This search looks for the share of In replaced by Al at which the density of In2BiSb (P4mm) hits 6.662 g/cm³ to within 0.100 g/cm³, using PBE+D3(BJ) as implemented in GPAW 26.7.0. Calculations can be done at 0, 25, 50, 75 and 100 %, and at no other setting.

Starting point: 100 %, which gives 6.010 g/cm³. Because the first run already used an extreme setting and its value was too low, the search can only move in one direction. We tried 75 % next, which gives 6.650 g/cm³. The result lies within the tolerance, and we stop the search at this point.